We look for a crystal among 11 films with (100) faces with an ionisation energy of 6.820 eV, to within 0.100 eV. Each candidate is calculated separately, using PBEsol in VASP. The relaxation of the structures was carried out with PBE, before the calculations reported here. The following table gives the band gap for each candidate, as obtained in earlier calculations.

| candidate | crystal structure | film | band gap (eV) |
|---|---|---|---|
| In3SbP2(100) | I-4m2 | 6.6 Å | 0.19 |
| HfO2(100) | Pca2_1 | 10.5 Å | 4.05 |
| ScInO3(100) | C2/m | 17.3 Å | 2.30 |
| LiP5(100) | Pna2_1 | 5.3 Å | 0.65 |
| Al2O3(100) | C2/m | 17.4 Å | 4.12 |
| Sr2RuMoO6(100) | I4/m | 11.2 Å | 0.15 |
| Rb2SnO2(100) | P2_12_12_1 | 11.8 Å | 1.97 |
| Zn4CdTe5(100) | I-4m2 | 4.4 Å | 2.07 |
| In2SeS(100) | Pmn2_1 | 8.2 Å | 1.29 |
| SiO2(100) | Pna2_1 | 10.3 Å | 2.25 |
| Sr2MgB2O6(100) | C2/m | 4.0 Å | 2.67 |

The search is guided by a trend seen in earlier results for films with (100) faces. Those with a larger band gap mostly also have a higher ionisation energy.

1. The search begins with Rb2SnO2(100), whose ionisation energy is 3.028 eV.
2. That is too low, so the next candidate has a larger band gap: Al2O3(100), with 4.12 eV. It gives 6.883 eV.

That settles it after two runs: this crystal is the one we were looking for.